The question was which of 14 crystals of four elements has an effective electron mass of 0.447 mₑ, within 0.020 mₑ. I calculated the effective electron mass one candidate at a time with LDA in VASP.

The table below collects the band gap of the candidates from earlier calculations.

```
candidate   structure  band gap (eV)
Na3TaSb2O9      P-3m1          1.878
TaAlGe2O6       Fm-3m          1.995
MgZn4SeS4         R3m          1.633
KNaH4N2            Pm          1.912
Lu2ScGaS6       P-6m2          0.606
TaNbH2O6          R32          2.080
Hf2GeSnO8        Immm          2.068
MgCdHgTe3        Imm2          0.615
YScAl2N4         Pmmm          0.536
ScSbTeSe2         R3m          0.341
Al2In3BAs6         Cm          0.327
CsHgSbSe3      Cmc2_1          0.813
Mg4CdHgO6        P2/m          1.236
BaSrHf2O6       Fm-3m          3.591
```

Earlier results for crystals of four elements show that those with a larger band gap mostly have a larger effective electron mass as well, so I used that to guide the choice. I started with MgZn4SeS4, which gave 0.166 mₑ. Too low, so I picked BaSrHf2O6, whose band gap of 3.591 eV is larger. Its result was 0.443 mₑ. So the answer is BaSrHf2O6, at 0.443 mₑ. It took two runs.